The question is which of 8 crystals that contain hafnium has a c-axis thermal expansion coefficient at 300 K of 6.56 ×10⁻⁶/K, to within 0.30 ×10⁻⁶/K. Candidates are calculated one after the other with PBEsol in Quantum ESPRESSO 7.5. Previous calculations have determined the shear modulus of all candidates. The table gives these results.

```
candidate         shear modulus (GPa)
HfPd2 (I4/mmm)                  43.45
Hf2CN (P4/mmm)                 207.62
HfAu2 (I4/mmm)                  39.49
HfTiCN (P4/mmm)                199.27
ZrHfC2 (P4/mmm)                181.26
ZrHfO4 (I4_1/a)                 77.83
HfO2 (P4_2/nmc)                 78.76
ZrHf3N4 (P4/mmm)               169.50
```

Earlier results for crystals that contain hafnium show that the shear modulus and the c-axis thermal expansion coefficient at 300 K mostly move in opposite directions. This trend guides the choice of candidates.

First, HfAu2 is examined. Its c-axis thermal expansion coefficient at 300 K is 10.31 ×10⁻⁶/K. The target lies below this value. The next crystal should have a higher shear modulus, and ZrHfO4, at 77.83 GPa, is chosen. Its result is 13.74 ×10⁻⁶/K. Contrary to the expected trend, ZrHfO4 takes the value further from the target. This shows that the shear modulus is not the only factor. The search continues. Since the result is too high, a candidate with a higher shear modulus is chosen. Hf2CN has a shear modulus of 207.62 GPa and gives 5.54 ×10⁻⁶/K. A linear estimate based on the two most recent results suggests a shear modulus of about 191.48 GPa. The nearest remaining crystal is HfTiCN, whose shear modulus is 199.27 GPa. It gives 6.47 ×10⁻⁶/K. This crystal is therefore the one sought, and the search ends.